This section searches 13 crystals of space group Cm that contain phosphorus for a crystal with a transverse speed of sound of 3.141 km/s, to within 0.060 km/s. Each candidate in turn is calculated in the unnamed plane-wave code with r2SCAN.

The table that follows lists the volume per atom of each candidate, taken from earlier calculations.

| candidate | volume per atom (Å³) |
|---|---|
| Al2B4Sb2AsP3 | 17.168 |
| ScAlInBP4 | 18.847 |
| AlIn2BP4 | 20.476 |
| W2P3N | 14.551 |
| CuAgSi4P6 | 18.613 |
| Al3In3SbAs4P | 26.078 |
| Ga4SbAsP2 | 22.880 |
| GaInP2 | 22.867 |
| Sc2AlBP4 | 19.280 |
| W2PN3 | 11.008 |
| AlGaInP3 | 22.031 |
| B6PN5 | 6.817 |
| Al6SbAs4P | 23.459 |

In the search that follows, one guide is the trend seen earlier for crystals of space group Cm that contain phosphorus: where the volume per atom is larger, the transverse speed of sound is mostly lower.

For Al2B4Sb2AsP3, the first candidate, the calculation gives 4.388 km/s. Since the value exceeds the target, the search moves to AlIn2BP4, whose volume per atom of 20.476 Å³ is larger. Its result is 3.373 km/s. A straight line through the last two results puts the target at a volume per atom of about 21.232 Å³. Of the crystals left, AlGaInP3 comes nearest, at 22.031 Å³, and gives 3.489 km/s. With AlGaInP3, the result departs from the target rather than approaching it. This shows that the volume per atom is not all that matters, and the search continues. With the last value too high, Ga4SbAsP2 is taken next, as its volume per atom (22.880 Å³) is larger. The calculation yields 3.117 km/s. That matches the target of 3.141 km/s within the tolerance, so this is the crystal that was looked for.